Goal for ZrHf3O8 (P-42m): find the biaxial strain in the (001) plane at which its density reaches 9.59 g/cm³, within 0.02 g/cm³. We calculate this with r2SCAN in the unnamed plane-wave code. The available settings are limited to -2.25, -1.5, -0.75 and 0 %, and the answer must be sought among these.

We started at 0 % and got 9.37 g/cm³.
The value so far is too low. Since stretching a crystal usually lowers its density, the next run uses -1.5 %, which gives 9.59 g/cm³.
That meets the target: -1.5 % gives 9.59 g/cm³, after two runs.